My aim was a crystal with a maximum zone-centre phonon frequency without LO shift of 290 cm⁻¹, within 20 cm⁻¹, chosen from 8 crystals of space group P4/nbm. I calculated each candidate's maximum zone-centre phonon frequency without LO shift in turn with MACE-MPA-0 in MACE 0.3.16. Earlier calculations already give the bulk modulus of each candidate, and I have collected them in the table below.

```json
[
  {"candidate": "LaIn6", "bulk modulus (GPa)": 46.35},
  {"candidate": "HfGeO4", "bulk modulus (GPa)": 229.60},
  {"candidate": "ZrGeO4", "bulk modulus (GPa)": 219.16},
  {"candidate": "PtGe4", "bulk modulus (GPa)": 80.09},
  {"candidate": "CsErSe4", "bulk modulus (GPa)": 38.17},
  {"candidate": "LaAl6", "bulk modulus (GPa)": 75.90},
  {"candidate": "NiBi4", "bulk modulus (GPa)": 44.73},
  {"candidate": "LaSi6", "bulk modulus (GPa)": 98.46}
]
```

For crystals of space group P4/nbm, earlier results show a clear tendency: a higher bulk modulus mostly comes with a higher maximum zone-centre phonon frequency without LO shift. I let this guide the choice.

The search opens with CsErSe4, whose maximum zone-centre phonon frequency without LO shift turns out to be 228 cm⁻¹. The value is too low, so the next candidate has a higher bulk modulus: LaIn6, at 46.35 GPa, giving 169 cm⁻¹. With LaIn6, the value went the wrong way despite the rule of thumb. Clearly the bulk modulus is not the whole story, and the search continues. Since the value is too low, I chose PtGe4, with a bulk modulus of 80.09 GPa, which is higher. The result is 168 cm⁻¹. The rule of thumb failed for PtGe4, whose result moved away from the target. So the bulk modulus is only part of the picture, and I continued. Falling short of the target, I turned to a crystal with a higher bulk modulus, LaSi6 at 98.46 GPa. It gives 291 cm⁻¹. That value is what I was looking for, so the search ends with this crystal.